# Screening crystals of space group C2 for a target minimum direct gap

Among 11 crystals of space group C2, we look for one whose minimum direct gap is 1.13 eV, give or take 0.10 eV, using PBE in VASP to calculate one candidate after another.

The following table lists the formation energy of the candidates, known from earlier calculations.

```
candidate     formation energy (eV/atom)
Ga2AsP                           −0.3773
YSc2Al2GaN6                      −1.1728
Al2Au2TeSe3                      −0.4413
Li4SiCO6                         −2.0396
Ga4N3F3                          −1.0599
MgTi2Hg3Se8                      −0.6215
Ca2WMoO8                         −2.5700
Cu4SiCO6                         −1.0613
LaYTa2O8                         −3.2594
ScGaN2                           −0.9039
Mg2Cd2P2BrCl                     −0.7283
```

Earlier results for crystals of space group C2 show that those with a higher formation energy mostly have a smaller minimum direct gap. This guides the choice of the next candidate.

First up is Li4SiCO6, which gives 3.71 eV. The result is too high. Aiming lower, we pick a candidate with a higher formation energy, namely Ga2AsP with −0.3773 eV/atom, and obtain 0.82 eV. The last two results, taken along a straight line, suggest a formation energy of about −0.5556 eV/atom. Among the remaining candidates, MgTi2Hg3Se8 with −0.6215 eV/atom lies closest. Its result is 0.57 eV. Contrary to the rule of thumb, MgTi2Hg3Se8 lands further from the target, a sign that formation energy alone does not decide the outcome. We go on. Since the result is too low, the search turns to Ga4N3F3, whose formation energy is lower at −1.0599 eV/atom. Its result is 1.13 eV. This is the crystal the search was looking for, found after four runs.